**Finding a crystal with a chosen maximum zone-centre phonon frequency without LO shift among crystals that contain hafnium**

Which of 12 crystals that contain hafnium has a maximum zone-centre phonon frequency without LO shift of 694.4 cm⁻¹, within 20.0 cm⁻¹? To find out, I calculated the maximum zone-centre phonon frequency without LO shift for one candidate at a time. I used PET-OMAD-S in UPET 0.3.1.

The mean atomic mass is already known for every candidate. It is listed in the table below.

| candidate | mean atomic mass (u) |
|---|---|
| ZrHf2CN2 (Imm2) | 81.4 |
| SrHfO3 (P4/mbm) | 62.8 |
| HfGaPd2 (Heusler) | 115.3 |
| HfTa5C6 (P-3m1) | 96.3 |
| HfTi2TaN4 (P3m1) | 63.9 |
| HfMoC (P3m1) | 95.5 |
| Hf3Ti2Si3 (P6_3/mcm) | 89.4 |
| HfWS4 (Cmmm) | 81.8 |
| HfRhSiP (P4/nmm) | 85.1 |
| HfTi2CN2 (I4/mmm) | 52.4 |
| Zr4HfCN4 (Imm2) | 61.1 |
| ZrHfNb2W2 (Pmma) | 137.2 |

Earlier results for crystals that contain hafnium show a trend. Those with a higher mean atomic mass mostly have a lower maximum zone-centre phonon frequency without LO shift. We use this to guide the choice.

For the first run, I chose ZrHf2CN2. Its calculated maximum zone-centre phonon frequency without LO shift is 621.7 cm⁻¹. The result falls short of the target. The next crystal needs a lower mean atomic mass. HfTi2TaN4 fits this with 63.9 u. Its result is 694.3 cm⁻¹. The result lies within the tolerance. This crystal is the answer, found after two runs.